Calculations with PBE in Quantum ESPRESSO are used to determine the pressure at which the electronic permittivity of AlAs (zinc blende) equals 9.16, within 0.02. Only a limited set of settings is available for the calculations, namely 0, 2, 4 and 6 GPa.

A first run is made at 0 GPa, and a value of 9.59 is obtained. The value from the first run, made at a limiting setting, is too high. The search is thus confined to one side, and 4 GPa is tried next, giving 9.28. The linear estimate from the last two runs is about 5.5 GPa. Since 6 GPa is the nearest available setting, it is chosen, and it gives 9.17. The result agrees with the target within the tolerance, so the search is stopped after three runs.

All runs described above are listed below in the order in which they were carried out.

```json
[
  {"pressure (GPa)": 0, "electronic relative permittivity": 9.59},
  {"pressure (GPa)": 4, "electronic relative permittivity": 9.28},
  {"pressure (GPa)": 6, "electronic relative permittivity": 9.17}
]
```